Among 12 crystals that contain zirconium, the search is for one with a minimum direct gap of 2.24 eV within 0.10 eV, using WC calculations in SIESTA, one candidate at a time. The table below lists the formation energy for each candidate, taken from earlier calculations.

```json
[
  {"candidate": "Zr2HfTiSe8 (P-42m)", "formation energy (eV/atom)": -1.084},
  {"candidate": "ZrCdN2 (R-3m)", "formation energy (eV/atom)": -1.043},
  {"candidate": "ZrHfSi2O8 (I-4m2)", "formation energy (eV/atom)": -3.333},
  {"candidate": "Sr2ZrTiO6 (Fm-3m)", "formation energy (eV/atom)": -3.450},
  {"candidate": "Ba2ZrHfO6 (P4/mmm)", "formation energy (eV/atom)": -3.548},
  {"candidate": "ZrHfO4 (P-4m2)", "formation energy (eV/atom)": -3.647},
  {"candidate": "ZrSnPb2O6 (P4/mmm)", "formation energy (eV/atom)": -2.069},
  {"candidate": "Ba4ZrSnO8 (C2/m)", "formation energy (eV/atom)": -3.016},
  {"candidate": "ZrSiC2 (P6_3mc)", "formation energy (eV/atom)": -0.015},
  {"candidate": "BaZr2PbO6 (Amm2)", "formation energy (eV/atom)": -3.074},
  {"candidate": "Zr2HfPb3O9 (Cmmm)", "formation energy (eV/atom)": -2.599},
  {"candidate": "Sr2ZrTiO6 (Amm2)", "formation energy (eV/atom)": -3.435}
]
```

Among crystals that contain zirconium, a higher formation energy has mostly gone with a smaller minimum direct gap in earlier results. The choice of candidates follows this trend.

For Zr2HfPb3O9, the first candidate, the minimum direct gap comes out as 2.35 eV. The value lies above the target, so the search turns to a higher formation energy and takes ZrSnPb2O6, at −2.069 eV/atom. This gives 2.26 eV. With this result, the crystal sought has been found.